### A crystal with a chosen formation energy among crystals that contain germanium

The task in this entry is to find, among 14 crystals that contain germanium, one whose formation energy is -0.4935 eV/atom within 0.0700 eV/atom. Each candidate is calculated separately with PBEsol in VASP. The table below gives the known mean atomic mass of all candidates.

```
candidate             mean atomic mass (u)
SiGe3Pb2 (Cm)                       110.06
Ti2Si3Ge (P2/c)                      42.10
Ta5Ge3PbC3 (P3m1)                   113.82
NiPtGe3 (P3m1)                       94.33
CaGeS2 (R-3m)                        44.21
Na2GeO2 (P2_12_12_1)                 30.12
Si5Ge2Pb5 (Pmm2)                    110.14
Ti2GeSnO8 (R3m)                      34.59
Fe3MoGe4 (R3)                        69.25
TaGe2 (Fddd)                        108.74
Cd2GeSnAsP3 (P1)                     73.00
MgSiGeSnN4 (Cm)                      37.47
Ni5Si3Ge2 (P2/m)                     52.30
TiNi8Si6Ge (R3)                      47.41
```

I choose candidates with the help of earlier results for crystals that contain germanium: in these, the mean atomic mass and the formation energy mostly rise together, so a higher mean atomic mass points to a higher formation energy.

Beginning with Si5Ge2Pb5, I get 0.3551 eV/atom.

To bring the value down I take Cd2GeSnAsP3, whose mean atomic mass of 73.00 u is lower. It yields -0.0770 eV/atom.

Drawing a straight line through the two latest results, I expect the target at a mean atomic mass of roughly 37.20 u. Among those left, MgSiGeSnN4, at 37.47 u, is nearest, and I obtain -0.5114 eV/atom.

This run settles the question. MgSiGeSnN4 has a value of -0.5114 eV/atom.